# Strain along [001] under uniaxial stress as a control on the uniaxial stress of Ni8BiSbAs6 (Fmm2)

We ask at which strain along [001] under uniaxial stress the uniaxial stress of Ni8BiSbAs6 (Fmm2) reaches 1.486 GPa, within 0.200 GPa, and answer this with SevenNet-l3i5 calculations in SevenNet 0.13.0. No settings other than -3, -1.5, +1.5 and +3 % were considered in the runs.

The first run, at −1.5 %, gives −1.105 GPa. The current value is too low, and the physics offers a clear guide here: more stretching needs more tensile stress. Following this, the search turns to +1.5 %, where the value is 1.005 GPa. The direction was correct, though the step was not large enough. At +3 %, further on, the value is 1.928 GPa. It is not possible to reach 1.486 GPa within the tolerance with the available settings. The two neighbouring settings +1.5 % and +3 % give results on either side of it, the closer being +3 % at 1.928 GPa. Taking a straight line between them, the target would correspond to about +2.3 %.